## Mean nearest-neighbour distance of Rb2SnBr6 (Fm-3m) as a function of biaxial strain in the (001) plane

The question is at which biaxial strain in the (001) plane the mean nearest-neighbour distance of Rb2SnBr6 (Fm-3m) comes to 2.861 Å to within 0.001 Å. It is answered by calculations with r2SCAN in VASP 6.6.1. Only the settings -2.25, -1.5, -0.75 and 0 % are available for the calculations.

The first run is made at 0 % and gives 2.884 Å. The current result is too high. It is known that stretching a crystal usually moves its atoms apart, so the search moves to -0.75 %, where the value is 2.877 Å. Drawing a straight line through the two latest results puts the target near -2.46 %, so the next run is at -2.25 %. It gives 2.861 Å. With this result inside the tolerance, the search is concluded.